Runs in tblite with GFN1-xTB are used to find the biaxial strain in the (001) plane at which the mean nearest-neighbour distance of RuO2 (rutile) comes to 1.9164 Å, to within 0.0040 Å. Runs are possible only at -3, -1.5, 0, +1.5 and +3 %.

A first run is made at 0 %. It gives 1.8856 Å. So far the result is too low. It is known that stretching a crystal usually moves its atoms apart. The search therefore moves to +1.5 %, which gives 1.9049 Å. A straight line through the two latest points meets the target at roughly +2.4 %. Next is +3 %, the nearest available, giving 1.9245 Å. No setting meets the tolerance. The target of 1.9164 Å lies between the results for +1.5 % and +3 %, which are neighbouring settings, but neither is close enough. The nearer is +3 %, at 1.9245 Å. A straight line between the two results reaches 1.9164 Å at about +2.4 %.